We search 12 crystals of three elements for one with a density of 4.5 g/cm³ within 0.2 g/cm³, calculating the density with r2SCAN in VASP 6.6.1 for one candidate at a time. Each candidate's mean atomic mass, known in advance, appears in the table below.

```
candidate,structure,mean atomic mass (u)
MnFe2Ni,P4mm,56
MgZn5Te6,P-31m,93
SiGe6O8,F-43m,39
Ge5Sn2Pb,P3m1,101
HgCdSe2,P4/mmm,118
Ti3PbB,Pm-3m,72
In2Ag3Au,Pm,125
AlAgS2,P3m1,50
ZnSnN2,Pmc2_1,53
Rb2Pd3Te4,Fddd,111
MgZnSe2,R-3m,62
HfSnO4,Pnc2,60
```

We rely on earlier results for crystals of three elements, in which a higher mean atomic mass mostly accompanies a higher density, to select among the candidates. We start with MgZn5Te6, whose density comes out at 6.4 g/cm³. The value exceeds the target, and we choose MgZnSe2, whose mean atomic mass is lower at 62 u. It gives 5.2 g/cm³. The straight line through the last two results meets the target at a mean atomic mass of about 44 u, so SiGe6O8, with 39 u, comes next. It gives 4.1 g/cm³. The last two results place the target at a mean atomic mass of about 47 u on a straight line. Nearest among the remaining crystals is AlAgS2 (50 u), which gave 4.5 g/cm³. This crystal meets the requirement, and no further candidates need checking.